Crystals of four elements: a search by volume per atom

Which of 13 crystals of four elements has a volume per atom of 13.0 Å³, within 0.8 Å³? The volume per atom is calculated for one candidate at a time, with PBE+D3 in SIESTA 5.4.2.

Each candidate's mean atomic mass is known in advance. It is given below.

| candidate | structure | mean atomic mass (u) |
|---|---|---|
| Al2GaInP4 | R3m | 45.3 |
| MgZnCd2Te4 | P222_1 | 103.1 |
| MgZnPF | P-6m2 | 34.9 |
| SiSnPb2O6 | R-3 | 65.7 |
| SrMg2CO | P3m1 | 32.8 |
| AlInP6O18 | P1 | 23.7 |
| Al2In2SiO8 | C2/m | 33.8 |
| CdBiBrO2 | P2_1/m | 86.7 |
| Zn3PbTe2Se2 | Cm | 102.1 |
| GaAgBrN | R3m | 67.9 |
| CaSbAsO6 | P312 | 37.0 |
| Cd3HgTeS3 | Cm | 95.2 |
| AlGaAg2Te4 | I-4 | 102.9 |

We choose by mean atomic mass. For crystals of four elements, a higher mean atomic mass has mostly gone with a larger volume per atom.

The calculation for AlGaAg2Te4 comes first. It gives a volume per atom of 30.9 Å³. That is too high. So a crystal with a lower mean atomic mass is next: SrMg2CO, with 32.8 u. It gives 15.7 Å³. This is too high, so we need a lower mean atomic mass. AlInP6O18 has 23.7 u. Its result is 12.4 Å³. This crystal fits. The search stops here.